Calculations with PET-MAD-S 1.6+D3(BJ) in UPET are used to determine the biaxial strain in the (001) plane at which the volume per atom of BiAsO4 (I4_1/a) equals 12.36 Å³, within 0.02 Å³. Only a limited set of settings is available for the calculations, namely -2, -1, 0, +1 and +2 %.

A first run is made at 0 %, and a value of 12.50 Å³ is obtained. It is known that stretching a crystal usually gives it more volume. With the current value too high, the setting is therefore moved to −1 %, and 12.37 Å³ is obtained. This value is accepted, as it lies within the tolerance of the target.